### Tuning the lattice parameter c of GaS (R-3m) by pressure

Aim: find the pressure at which GaS (R-3m) has a lattice parameter c of 22.2352 Å, within 0.0800 Å. The runs use rev-vdW-DF2 in VASP. Only 0, 1, 2 and 4 GPa are on offer as run settings.

Starting at 4 GPa, the result is 22.0827 Å. Because pressure usually shortens the lattice parameters, and the current value is too low, 1 GPa is the setting to try next. It gives 22.7714 Å. Between 1 GPa and 4 GPa the value passes the target, so 2 GPa is tried next. Result: 22.4877 Å. Closing this one unmatched. 4 GPa is the closest result (22.0827 Å), but like its neighbour it sits outside the tolerance. Since 22.2352 Å lies between the results for 2 GPa and 4 GPa, a straight-line estimate puts it at about 3.2 GPa.